# Selecting from crystals that contain tellurium by effective hole mass

Target: an effective hole mass of 2.39 mₑ ± 0.05 mₑ, sought among 15 crystals that contain tellurium. Each candidate is a separate r2SCAN+rVV10 calculation in the unnamed plane-wave code. The table below lists the minimum direct gap of each candidate, taken from earlier calculations.

| candidate | minimum direct gap (eV) |
|---|---|
| In8TeSe6S (P3m1) | 0.7 |
| WMoTe4 (Cm) | 1.1 |
| Ga8Te2Se3S3 (P3m1) | 1.0 |
| La4Te3S3 (R3m) | 1.3 |
| Sn4TeSeS2 (Pm) | 0.9 |
| Cu2GeTeS2 (Imm2) | 0.5 |
| WMo3Te6Se2 (P3m1) | 0.4 |
| Ga3InTeSe3 (P3m1) | 0.8 |
| W2Mo2TeSe7 (Cm) | 1.3 |
| SiSbTe3 (R-3) | 0.7 |
| ScInTe3 (Cmc2_1) | 0.8 |
| ZnSnTe2 (P-6m2) | 1.2 |
| Bi2Te3 (R-3m) | 0.7 |
| SnBiSbTe4 (R-3m) | 0.5 |
| Y2Bi2Te3S3 (Pm) | 0.9 |

The choice was guided by earlier results for crystals that contain tellurium: where the minimum direct gap is larger, the effective hole mass is mostly larger as well.

A first calculation for Cu2GeTeS2 returns 0.24 mₑ. With the result too low, the next choice is La4Te3S3, which has a larger minimum direct gap (1.3 eV). The calculation gives 2.36 mₑ. The search ends with this crystal, whose result is within the tolerance.